Setting the minimum direct gap of AlSb (zinc blende) by varying the strain along [110] under uniaxial stress

For AlSb (zinc blende), the strain along [110] under uniaxial stress giving a minimum direct gap of 1.966 eV (within 0.008 eV) is determined by a series of r2SCAN runs in the unnamed code. No settings other than -2.4, -1.6, -0.8 and 0 % were considered in the runs.

At 0 %, the first run yields 2.033 eV. A value that is too high was obtained in the first run, which used the extreme setting. Only one side is therefore left, and -1.6 % is run next, giving 1.987 eV. The target is estimated at about -2.33 % by a straight line through the last two points. A run at -2.4 %, the nearest available setting, gives 1.946 eV. No available setting gives a value within the tolerance. The target of 1.966 eV lies between the results for -2.4 % and -1.6 %, which are neighbours. Of these, -2.4 % is closer, at 1.946 eV, and a linear estimate places the target at about -2.01 %.